## A search over biaxial strain in the (0001) plane for a given in-plane stress in Mg2PCl (R3m)

For Mg2PCl (R3m), we look for the biaxial strain in the (0001) plane that brings the in-plane stress to -1.3 GPa, allowing a tolerance of 0.2 GPa. Each run is a calculation with PBE in VASP. We should keep in mind that runs can only be made at the following settings: -2.4, -1.2, +1.2 and +2.4 %.

At +1.2 %, the starting point, the result is 1.1 GPa.

The value so far is too high. Since more stretching needs more tensile stress, the next setting should lie on the side this indicates, and so we take -2.4 %, which gives -2.5 GPa.

A linear estimate from the last two runs puts the target at roughly -1.2 %. The nearest setting is -1.2 %, which gives -1.2 GPa.

This is within the tolerance, and the search is complete after three runs.